We searched for the share of S replaced by Se at which PtS (P4_2/m) had a lattice parameter a of 6.4880 Å, allowing a deviation of 0.0100 Å. All runs used GFN1-xTB in tblite 0.8.0. We could only run calculations at 0, 12.5, 50 and 100 %, so we limited the search to these settings.

We began with a run at 50 %, which gave 6.5993 Å. Too high. One run did not tell us the direction, so we made a second one at 100 % and got 6.7121 Å. A straight line through the last two runs reached the target at about 1 %. The nearest setting available was 0 %, which gave 6.4895 Å. Since this was close enough to the target of 6.4880 Å, no further runs were needed.